We look for the thickness of a film with (10-10) faces at which the minimum direct gap of HgTe (wurtzite) reaches 0.985 eV within 0.040 eV, and answer this with PBEsol calculations in GPAW 26.7.0. Calculations are possible at 4, 8, 12 and 16 Å and at no intermediate or further settings.

Our first run uses 16 Å and returns 0.229 eV. A first result below the target at the outermost setting leaves only one direction open. The search therefore turns to 12 Å and finds 0.417 eV. The last step goes the right way but not far enough, so we continue to 8 Å and obtain 0.696 eV. The direction is right, but the step is too short. At 4 Å, further along, the result is 1.008 eV. The value falls within the tolerance, and the search concludes here.

The following table gathers all runs from this section in the order of their execution.

```
thickness (Å)  minimum direct gap (eV)
16                               0.229
12                               0.417
8                                0.696
4                                1.008
```